**Target lattice parameter c of Si3Sn (P3m1) and the corresponding pressure**

Calculations with PBEsol in GPAW 26.7.0 were used to find the pressure at which Si3Sn (P3m1) attains a lattice parameter c of 6.619 Å, within 0.004 Å. The settings available for the runs are limited to 0, 1, 2 and 3 GPa.

The first run, at 1 GPa, gave 6.644 Å. The result up to this point was too high. This, together with the fact that pressure usually shortens the lattice parameters, led to 2 GPa being calculated next, and 6.619 Å was obtained. The value agrees with the target of 6.619 Å within the tolerance, and the search was therefore stopped after two runs.